Which of the 10 crystals of space group P2/m has a maximum zone-centre phonon frequency without LO shift of 385.9 cm⁻¹? A result within 7.0 cm⁻¹ is accepted, and the maximum zone-centre phonon frequency without LO shift is obtained for each candidate separately from GFN1-xTB calculations in tblite 0.8.0. Below, each candidate is listed together with its known mean atomic mass.

| candidate | mean atomic mass (u) |
|---|---|
| Ge3Sn | 84 |
| NbMoS4 | 53 |
| HfTi7N8 | 39 |
| Si5Sn | 43 |
| SiGe3 | 61 |
| Ti6CN5 | 31 |
| Si3Ge | 39 |
| HfTi5N6 | 42 |
| IrRu3O8 | 52 |
| Ti7MoN8 | 34 |

Among crystals of space group P2/m, a higher mean atomic mass has mostly been found to go with a lower maximum zone-centre phonon frequency without LO shift. The choice of candidates is guided accordingly.

The first candidate is HfTi7N8, and its maximum zone-centre phonon frequency without LO shift is found to be 456.5 cm⁻¹.

Since the result exceeds the target, the next candidate should have a higher mean atomic mass. IrRu3O8 is chosen (52 u), and 585.9 cm⁻¹ is obtained.

The outcome for IrRu3O8 moves away from the target, so the mean atomic mass is seen to be an imperfect guide. The search is continued with the remaining candidates. Since the result exceeds the target, the next candidate should have a higher mean atomic mass. Ge3Sn is chosen (84 u), and 269.8 cm⁻¹ is obtained.

As the result is too low, SiGe3 is taken next, its mean atomic mass of 61 u being lower. The calculation gives 383.9 cm⁻¹.

This crystal meets the target within the tolerance, and no further candidates are examined after four runs.